We want to find the strain along [11-20] under uniaxial stress at which Si (P6_3/mmc) has a volume per atom of 20.35 Å³, within 0.01 Å³. The runs are done with r2SCAN in GPAW. Keep in mind that calculations are available only at 0, +0.5, +1 and +1.5 %, so the answer has to be one of these settings.

The calculation at 0 % comes out at 20.22 Å³. So far the result is too low. Recall that stretching a crystal usually gives it more volume. Following that, we try +1 % next and obtain 20.35 Å³. This is within the tolerance, so the search stops here.